Which of 11 sheets that contain sulfur has an electron affinity of 4.8 eV within 0.1 eV? To answer this, the electron affinity was calculated candidate by candidate using PBE+D3(BJ) in VASP 6.6.1.

The candidates and their band gaps, as obtained in earlier calculations, are as follows.

| candidate | form | band gap (eV) |
|---|---|---|
| Sb4Se5S | 2 layers | 0.85 |
| ZnCdP2S6 | 2 layers | 2.11 |
| Bi2Se2S | 2 layers | 0.53 |
| Re3S4Cl | 2 layers | 1.36 |
| ZnPS3 | 2 layers | 2.18 |
| Sb2SeSI2 | single layer | 1.70 |
| Hf3Se5S | 2 layers | 0.49 |
| ZrHf2S6 | 4 layers | 1.00 |
| ZrHfSe2S2 | 3 layers | 0.50 |
| HfTiS4 | 3 layers | 0.26 |
| P2S3 | 2 layers | 1.98 |

Earlier results for sheets that contain sulfur show that those with a larger band gap mostly have a smaller electron affinity. This trend guided the choice of candidates. Starting with Sb4Se5S, the electron affinity comes out as 4.2 eV. The result is too low. The next candidate, HfTiS4, has a smaller band gap (0.26 eV) and gives 5.7 eV. From a straight line through the previous two results, the target corresponds to a band gap of about 0.61 eV. Bi2Se2S, at 0.53 eV, is nearest among those left. Its result is 5.1 eV. The search ended without a match. From the results obtained and the selection rule, the target crystal is expected to have a band gap between 0.53 eV and 0.85 eV, but none of the untried candidates falls in this interval. The closest value was obtained for Bi2Se2S, at 5.1 eV.